# Screening of crystals of space group R-3m that contain selenium by density

The task is to identify which of 9 crystals of space group R-3m that contain selenium reaches a density of 4.6 g/cm³ within 0.1 g/cm³. Calculations with mBEEF in VASP 6.6.1 treat one candidate at a time. The following table gives the known mean atomic mass of every candidate.

```
candidate    mean atomic mass (u)
Sc2GeTe2Se2                    82
KInSe2                         78
Sn2SeS3                        69
GeSb2Te2Se2                   104
InAuSe2                       117
Cs4SeS                        107
InAgSe2                        95
InCuSe2                        84
GeBi2Te2Se2                   129
```

Earlier results for crystals of space group R-3m that contain selenium show that those with a higher mean atomic mass mostly have a higher density. This guides the choice of candidates.

1. For GeBi2Te2Se2, the first candidate, the calculation gives 7.8 g/cm³.
2. Because the result is too high, InAgSe2 is calculated next. Its mean atomic mass of 95 u is lower, and it yields 6.9 g/cm³.
3. This result is too high, so the next candidate has a lower mean atomic mass: Sn2SeS3, with 69 u. It gives 4.6 g/cm³.

The crystal therefore meets the requirement, and no further candidate is examined.